### Finding a crystal with a wanted interlayer binding energy among sheets that contain sulfur

Using LDA in GPAW, we calculate the interlayer binding energy of 8 sheets that contain sulfur one at a time until we find one at 0.234 J/m², within 0.006 J/m². We start from the layer spacing of each candidate, which earlier calculations provide:

\begin{tabular}{lrr}
\hline
candidate & form & layer spacing (Å) \\
\hline
TaS2 & turned 180°, S over Ta & 5.98 \\
Ga2SeS & turned 180°, S over a hollow & 7.71 \\
WS2 & turned 180°, S over a hollow & 6.19 \\
SnS2 & parallel, S over S & 6.56 \\
GeSeS & parallel, S over Se & 6.54 \\
WSeS & turned 180°, S over Se & 6.91 \\
NbS2 & parallel, S over Nb & 5.87 \\
WTeS & parallel, S over W & 6.41 \\
\hline
\end{tabular}

Within sheets that contain sulfur, earlier results link a larger layer spacing to a lower interlayer binding energy in most cases. This relation shapes the choice of candidates.

1. For the first candidate, SnS2, the result is 0.066 J/m².
2. This falls short of the target. A candidate with a smaller layer spacing is needed, and NbS2, with a layer spacing of 5.87 Å, gives 0.277 J/m².
3. A linear estimate from the two most recent results gives a layer spacing of about 6.01 Å. The nearest remaining crystal is TaS2, with 5.98 Å, and it gives 0.232 J/m².

That matches the target of 0.234 J/m² within the tolerance, and the search ends after three runs.